This section seeks the pressure that brings the density of K (bcc) to 1.291 g/cm³ within 0.030 g/cm³, using a series of PBE calculations in VASP. The set of settings at which calculations were possible is limited to 0, 1, 2, 3 and 4 GPa.

Calculated at 0 GPa, the value is 0.881 g/cm³.

The value obtained so far is too low. Since pressure raises the density, the next run uses 2 GPa, which gives 1.201 g/cm³.

The last two results, joined by a straight line, indicate a setting of about 2.6 GPa. The next run uses the closest available value, 3 GPa, and gives 1.309 g/cm³.

This lies within the tolerance around the target of 1.291 g/cm³, and the search ends after three runs.